The search is among 11 crystals that contain iron. The target is a maximum zone-centre phonon frequency without LO shift of 188.86 cm⁻¹, within 10.00 cm⁻¹. Calculations are made singly, with PBE in GPAW.

The volume per atom of each candidate is known from earlier calculations. The values are listed below.

\begin{tabular}{lrr}
\hline
candidate & structure & volume per atom (Å³) \\
\hline
TaFe3 & Fm-3m & 12.914 \\
TiFeSb & half-Heusler & 17.651 \\
FePt & CsCl type & 14.345 \\
Fe3Si & Cu3Au type & 11.502 \\
FePd & P4/mmm & 13.904 \\
FeTe & NiAs type & 18.546 \\
Fe2CoNi & P4/mmm & 11.600 \\
TaFePb2O6 & Fm-3m & 13.203 \\
FeSi & P2\_13 & 11.110 \\
TaFeSb & half-Heusler & 17.593 \\
FePd3 & Cu3Au type & 14.724 \\
\hline
\end{tabular}

The choice is guided by earlier results for crystals that contain iron. In these, a larger volume per atom mostly went with a lower maximum zone-centre phonon frequency without LO shift. A first calculation is made for Fe2CoNi. It gives 251.89 cm⁻¹. The value is too high. The next candidate, TaFe3, has a larger volume per atom (12.914 Å³). For it, 241.20 cm⁻¹ is obtained. The result is too high. A larger volume per atom is therefore sought. TaFePb2O6 is chosen (13.203 Å³), and it gives 794.65 cm⁻¹. For TaFePb2O6, the value moved the wrong way. The volume per atom is therefore not the only factor. The search goes on. Since the result is too high, we look for a larger volume per atom. FeTe has 18.546 Å³. Its result is 189.08 cm⁻¹. This crystal meets the requirement. The search is finished after four runs.